The pressure at which NiH2O2 (P-3m1) attains a given minimum optical phonon frequency

The pressure is sought at which NiH2O2 (P-3m1) has a minimum optical phonon frequency of 314 cm⁻¹, within 1 cm⁻¹, using calculations with rev-vdW-DF2 in VASP. No settings other than 0, 0.5, 1 and 2 GPa were accessible to the calculations.

Starting at 2 GPa, the result is 326 cm⁻¹.

The value from the first run, made at an extreme setting, exceeds the target. With the search thus confined to one side, 0.5 GPa follows and gives 317 cm⁻¹.

A linear estimate from the last two runs puts the target near 0.00 GPa. The closest setting available is 0 GPa, which gives 314 cm⁻¹.

The search thus ends after three runs, the target of 314 cm⁻¹ being met within the tolerance.